### Selection by ionisation energy from films with (11-20) faces that contain germanium

This entry searches 12 films with (11-20) faces that contain germanium for an ionisation energy of 4.908 eV within 0.100 eV, calculating one candidate at a time by HSE06@PBE in GPAW. Before these calculations I relaxed the crystal structures with a different method, PBE.

Earlier calculations give the following values of band gap for the candidates.

```json
[
  {"candidate": "Mg4SiGe(11-20)", "crystal structure": "R-3m", "film": "9.0 Å", "band gap (eV)": 0.891},
  {"candidate": "SiGe3(11-20)", "crystal structure": "R3m", "film": "4.0 Å, H-capped", "band gap (eV)": 2.652},
  {"candidate": "SiGe5(11-20)", "crystal structure": "P3m1", "film": "8.1 Å, H-capped", "band gap (eV)": 1.637},
  {"candidate": "Si5Ge(11-20)", "crystal structure": "P3m1", "film": "7.8 Å, H-capped", "band gap (eV)": 1.872},
  {"candidate": "Li2WGeO6(11-20)", "crystal structure": "R-3", "film": "10.1 Å", "band gap (eV)": 3.945},
  {"candidate": "SrMoGeO6(11-20)", "crystal structure": "P312", "film": "10.3 Å", "band gap (eV)": 4.129},
  {"candidate": "ZnGeO3(11-20)", "crystal structure": "R3c", "film": "10.2 Å", "band gap (eV)": 2.664},
  {"candidate": "SiGe(11-20)", "crystal structure": "wurtzite", "film": "9.9 Å, H-capped", "band gap (eV)": 1.942},
  {"candidate": "Si3Ge(11-20)", "crystal structure": "R3m", "film": "3.9 Å, H-capped", "band gap (eV)": 2.838},
  {"candidate": "Ge2SnTeSe2(11-20)", "crystal structure": "P3m1", "film": "6.2 Å", "band gap (eV)": 0.996},
  {"candidate": "GeSnTeSe(11-20)", "crystal structure": "R3m", "film": "4.2 Å", "band gap (eV)": 1.527},
  {"candidate": "GeSn2Te2Se(11-20)", "crystal structure": "P3m1", "film": "4.3 Å", "band gap (eV)": 1.337}
]
```

Among films with (11-20) faces that contain germanium, a larger band gap has mostly gone with a higher ionisation energy in earlier results. I let this guide which candidate to try. For Si3Ge(11-20), the first candidate, the result is 5.495 eV. That is too high, so I turn to a crystal with a smaller band gap: SiGe3(11-20), whose band gap is 2.652 eV. It gives 5.383 eV. The value exceeds the target. Next comes SiGe(11-20), with a smaller band gap of 1.942 eV, and it gives 4.975 eV. This is the crystal I was looking for.